The task: find which of 8 crystals that contain boron reaches a minimum direct gap of 2.72 eV, within 0.10 eV, calculating one candidate at a time with PBEsol in VASP 6.6.1.

Earlier calculations supply the following values of volume per atom:

| candidate | volume per atom (Å³) |
|---|---|
| LiBeBO3 (P-1) | 8.5 |
| B5SbAs2P2 (R3m) | 13.6 |
| InB3P4 (I-42m) | 14.3 |
| B6O (R-3m) | 7.3 |
| Al2GaBN4 (I-42m) | 9.4 |
| In2BP3 (I-4m2) | 20.1 |
| B5P3N2 (Imm2) | 9.1 |
| ScBN2 (Pna2_1) | 9.0 |

Among crystals that contain boron, a larger volume per atom mostly goes with lower values of minimum direct gap, according to earlier results. The search uses this.

Calculated first, LiBeBO3 gives 6.24 eV.

This is above the target. A candidate with a larger volume per atom should help, and B5SbAs2P2 has one, at 13.6 Å³. Its result is 1.71 eV.

That is too low, so a crystal with a smaller volume per atom comes next: Al2GaBN4, with 9.4 Å³. It gives 2.98 eV.

Of all three runs, the one closest to the goal was that of Al2GaBN4, at 2.98 eV. By the results so far and the guiding rule, the crystal sought should have a volume per atom between 9.4 Å³ and 13.6 Å³, yet no candidate still untried lies there, and the search ends.